**Finding the biaxial strain in the (100) plane at which Si2GeN4 (P2_1/m) has the mean nearest-neighbour distance we want**

Which biaxial strain in the (100) plane brings the mean nearest-neighbour distance of Si2GeN4 (P2_1/m) to 1.7627 Å? We accept anything within 0.0005 Å. To find out, we run PBE in VASP. There are runs at -0.5, 0, +0.5 and +1 %. Those are the only settings we can use.

Start with 0 %. The value comes out at 1.7569 Å. Right now we are too low. From physics, stretching a crystal usually moves its atoms apart. So the next run should use +0.5 %. That run gives 1.7598 Å. Use the last two points for a linear estimate. That gives about +1.00 %. The available setting nearest to it is +1 %, with 1.7627 Å. This is close enough to 1.7627 Å. We are done, after three runs.

Here are all the runs from above, in the order they were made.

```
strain (%)  mean nearest-neighbour distance (Å)
0                                        1.7569
0.5                                      1.7598
1                                        1.7627
```